The aim here is to find the pressure at which SnO (Pmn2_1) has a minimum direct gap of 1.81 eV, to within 0.02 eV. The runs were done with LDA (VWN) in FLEUR MaX-R8.1. The geometries used here come from an earlier relaxation with rVV10, not with the method that produced the tabulated values. Bear in mind that we can only look at 0, 1, 2 and 3 GPa, since those are the settings for which runs can be done here.

Starting from 0 GPa, the first result is 2.05 eV.

The first run sat at one end of the available settings and its value came out too high. That leaves only the settings on one side, so the next run uses 1 GPa, which gives 1.91 eV.

A straight-line estimate through the last two runs lands at about 1.7 GPa. Since 2 GPa is the nearest available setting, that was run next, giving 1.81 eV.

That meets the target within the tolerance, which ends the search after three runs.

The table below lists every run described above, in the order in which they were made.

```
pressure (GPa)	minimum direct gap (eV)
0	2.05
1	1.91
2	1.81
```